For Ba2TiSnO6 (Pmm2), the biaxial strain in the (001) plane is sought at which the volume per atom equals 14.07 Å³, with a tolerance of 0.03 Å³. The values are obtained from calculations with PBE in SIESTA. Results can be obtained at -2, -1, 0, +1 and +2 %, and at no other settings.

The search begins at −1 %, where the result is 14.01 Å³. The result so far is too low. The relation that stretching a crystal usually gives it more volume determines the side on which the search continues, and the calculation at +1 % yields 14.36 Å³. As the target falls between the results for −1 % and +1 %, the next calculation is performed at 0 %, an intermediate setting. It returns 14.18 Å³. The search ends without a setting that meets the tolerance. The target of 14.07 Å³ falls between the values obtained for −1 % and 0 %, two neighbouring settings, and the nearer result is that of −1 %, namely 14.01 Å³. Interpolating linearly between them gives an estimate of about −0.6 %.